## Exercise: screening crystals of four elements for a target band gap

The task is to find, among 12 crystals of four elements, a crystal with a band gap of 3.85 eV, within 0.20 eV. The band gap is computed for one candidate after another, using r2SCAN in VASP 6.6.1.

Before starting, we collect the mean nearest-neighbour distance of each candidate. These results come from earlier calculations and appear in the table below.

| candidate | structure | mean nearest-neighbour distance (Å) |
|---|---|---|
| NiIr2RuSi8 | Cmmm | 2.383 |
| Pb4TeSeS2 | Fmm2 | 2.935 |
| HfNb2CN2 | P-3m1 | 2.207 |
| HfSi2GeO8 | C2/m | 1.822 |
| Ti2VW3N6 | Imm2 | 2.127 |
| Ba3BPO7 | P6_3mc | 1.775 |
| Al5InSb5As | Cm | 2.621 |
| Na2CaSiO4 | I-42m | 1.888 |
| La3Y3Ta2O14 | C2 | 2.119 |
| BaSrCo2O6 | P-6m2 | 2.049 |
| Mg3ZnSn2O8 | R-3m | 2.004 |
| CdPb3Te2Se2 | Cm | 3.022 |

Among crystals of four elements, a larger mean nearest-neighbour distance mostly goes with a smaller band gap. This is known from earlier results. It helps us choose the next candidate.

A first calculation for Ti2VW3N6 yields a band gap of 0.00 eV. We are below the target. We therefore move to a smaller mean nearest-neighbour distance. The candidate Ba3BPO7 has 1.775 Å and gives 3.87 eV. The result agrees with the target 3.85 eV within the tolerance. The search ends with this crystal after two runs.